This search goes through 14 crystals of three elements to find one with a formation energy of -1.649 eV/atom within 0.060 eV/atom. The calculations use r2SCAN in the unnamed plane-wave code, one crystal at a time. For each candidate, the mean nearest-neighbour distance is already known from previous calculations. The values are:

\begin{tabular}{lrr}
\hline
candidate & structure & mean nearest-neighbour distance (Å) \\
\hline
V2Ir3Ru3 & R-3m & 2.6786 \\
LiSc2Co & Heusler & 2.7773 \\
CuIrMo2 & Pmm2 & 2.6847 \\
Th2SiGe & Pmc2\_1 & 2.9373 \\
Zn3Te2Se & Imm2 & 2.5236 \\
CsSn2Cl5 & I4/mcm & 2.7482 \\
ScAlN2 & P3m1 & 1.9385 \\
ZnIn2O4 & spinel & 2.0690 \\
HfTiSi2 & Pmmm & 2.6920 \\
ThFePb & P-62m & 2.9503 \\
FeRuS4 & P2/m & 2.2481 \\
Ti2AsC & R-3m & 2.2905 \\
GaNi4Ge3 & Im-3m & 2.5258 \\
Mn2NiO3 & P-3m1 & 2.1529 \\
\hline
\end{tabular}

In earlier results for crystals of three elements, crystals with a larger mean nearest-neighbour distance were mostly found to have a higher formation energy. This is taken into account when selecting the next candidate.

We start with Ti2AsC, which gives -0.965 eV/atom. This is too high, so a crystal with a smaller mean nearest-neighbour distance is next: ScAlN2, whose mean nearest-neighbour distance is 1.9385 Å. It gives -1.664 eV/atom. The search is complete after two runs, with this crystal as the result.